Problem: find one of 8 crystals of space group Pmn2_1 with an effective hole mass of 0.5 mₑ, allowing 0.1 mₑ. Calculations use rev-vdW-DF2 in Quantum ESPRESSO, one candidate at a time. The minimum direct gap of each candidate is known from earlier calculations and is listed below.

| candidate | minimum direct gap (eV) |
|---|---|
| WMoO6 | 2.181 |
| Ge2PBr | 1.169 |
| Mo2Se3S | 1.176 |
| GeSnPCl | 1.232 |
| SiSnTe2F2 | 0.639 |
| SiSnS2F2 | 1.748 |
| SiSnSe2F2 | 1.485 |
| GeSnS2 | 1.147 |

In earlier results for crystals of space group Pmn2_1, crystals with a larger minimum direct gap mostly have a larger effective hole mass. This rule, which applies to crystals of space group Pmn2_1, directs the search.

Start with WMoO6. The result is 1.8 mₑ.

This result is too high. A crystal with a smaller minimum direct gap is tried next. That is GeSnS2, with a minimum direct gap of 1.147 eV. It gives 0.3 mₑ.

A straight line through the last two results puts the target at a minimum direct gap of about 1.285 eV. Of the remaining candidates, GeSnPCl comes nearest (1.232 eV). It gives 0.5 mₑ.

This is the required crystal. The search took three runs.